This page records a search for the strain along [001] under uniaxial stress that gives BaYFeCuO5 (P4mm) a density of 6.66 g/cm³, within 0.01 g/cm³. All runs were made with LDA in VASP 6.6.1. Runs can be performed at the following settings only: -1.5, 0, +1.5 and +3 %.

A starting run at +1.5 % yields 6.52 g/cm³. Because stretching a crystal usually lowers its density, a value that is too low indicates on which side the next setting should lie. The setting 0 % was taken and yielded 6.59 g/cm³. Linear estimation from the last two runs points to about -1.5 %, so -1.5 % is used as the nearest setting. This yields 6.66 g/cm³. Since the tolerance is satisfied, the search stops at this point, after three runs.